Among 8 crystals that contain titanium, which reaches a minimum direct gap of 2.600 eV to within 0.060 eV? GPAW calculations with MS2, one candidate at a time, will tell. Structures were relaxed beforehand with PBE+D3(BJ).

The mean atomic mass of each candidate is already known:

```
candidate  structure  mean atomic mass (u)
TiCdCl2O2       Pmm2                 43.86
TiZnCl2O2       Pmm2                 36.02
TiPbI6            R3                127.06
CaTiCl2O2       Pmm2                 31.81
TiPbBr6           R3                 91.81
ZrHfTiS6          R3                 56.66
TiHgCl2O2       Pmm2                 58.56
TiSnS4          P3m1                 49.14
```

In earlier results for crystals that contain titanium, mean atomic masses and minimum direct gaps mostly move in opposite directions: a higher mean atomic mass, a smaller minimum direct gap. The selection follows this trend.

Starting with TiHgCl2O2, the minimum direct gap comes out at 2.154 eV. Below the target. Next is TiZnCl2O2, whose mean atomic mass is lower at 36.02 u, with a result of 2.610 eV. This crystal is the one sought, and the search ends here.